Which of 14 crystals that contain niobium has an elastic constant C12 of 120 GPa, within 6 GPa? To answer this, the elastic constant C12 is calculated for one candidate at a time with PBE in VASP 6.6.1. Each candidate's formation energy, from earlier calculations, appears in the table below.

| candidate | structure | formation energy (eV/atom) |
|---|---|---|
| NbIr3 | Cu3Au type | -0.6256 |
| NbCuO3 | R-3c | -1.9151 |
| K2NbSbO6 | Fm-3m | -2.0553 |
| TaNbC | P3m1 | -0.6046 |
| TaNbSi | P3m1 | -0.0413 |
| Na2TaNbO6 | Fm-3m | -2.5872 |
| NaNbO3 | R-3 | -2.5570 |
| Li2NbAsO6 | R-3 | -2.0270 |
| TiNb2N3 | I4/mmm | -1.2506 |
| NbVC2 | P4/mmm | -0.4866 |
| LuNbSi2O8 | I-4m2 | -2.8919 |
| CaNbAsO6 | P312 | -2.2733 |
| Nb2WMo2 | I4/mmm | -0.0898 |
| ZrNbC2 | P4/mmm | -0.7630 |

Guided by earlier results for crystals that contain niobium, in which a higher formation energy mostly came with a higher elastic constant C12, the search picks its candidates accordingly. The search starts with ZrNbC2, whose elastic constant C12 is found to be 167 GPa. This is too high, so a crystal with a lower formation energy comes next: TiNb2N3, whose formation energy is -1.2506 eV/atom. It gives 270 GPa. Against expectation from the formation energy, the value for TiNb2N3 lies further from the target. Other factors evidently play a part, and the search continues. A lower formation energy is needed after this high result, and LuNbSi2O8, at -2.8919 eV/atom, is calculated next, giving 54 GPa. The last two results, on a straight line, point to a formation energy near -2.3904 eV/atom. Among the candidates not yet calculated, CaNbAsO6 (-2.2733 eV/atom) lies nearest and gives 123 GPa. That crystal meets the target of 120 GPa, and the search stops here.